Target band gap: 1.391 eV, within 0.200 eV. Candidates: 11 crystals of space group Pmn2_1. Calculated one by one, HSE06@PBE, GPAW. Crystal structures: relaxed with r2SCAN first. The values here were calculated on those. Mean atomic mass is already known for every candidate. Listed below.

\begin{tabular}{lr}
\hline
candidate & mean atomic mass (u) \\
\hline
Mg2GaAgS4 & 44 \\
InBAsP & 58 \\
LuHO2 & 52 \\
Li2CdSnS4 & 47 \\
SnSiO4 & 35 \\
GaHO2 & 26 \\
CdHgS2 & 94 \\
Cs3KP2O6F2 & 45 \\
Mg2GaAgSe4 & 68 \\
BeSiN2 & 16 \\
CaBi2O6 & 62 \\
\hline
\end{tabular}

We pick using a trend seen before in crystals of space group Pmn2_1. Those with a higher mean atomic mass mostly have a smaller band gap. The trend is not assumed beyond crystals of space group Pmn2_1. SnSiO4 first. Result: 3.968 eV. Too high. Next comes CaBi2O6, whose mean atomic mass is higher at 62 u. Its result is 1.265 eV. This is the crystal we were looking for. The search ends.